The band gap of Si3SnO8 (C2/m) depends on the biaxial strain in the (100) plane. We seek the setting that gives 4.094 eV, within 0.010 eV, using calculations with r2SCAN in VASP 6.6.1. Only the settings -0.5, 0, +0.5 and +1 % may be used for runs. Intermediate values are not accessible.

At 0 %, the initial run gives 4.286 eV. The value exceeds the target, but one run does not tell us which way to proceed. We therefore try -0.5 %, which gives 4.385 eV. From a linear estimate based on the last two runs, the target should be reached at about +0.97 %. The run at +1 %, the nearest possible setting, gives 4.089 eV. The result therefore meets the target within the tolerance. In total, three runs were needed.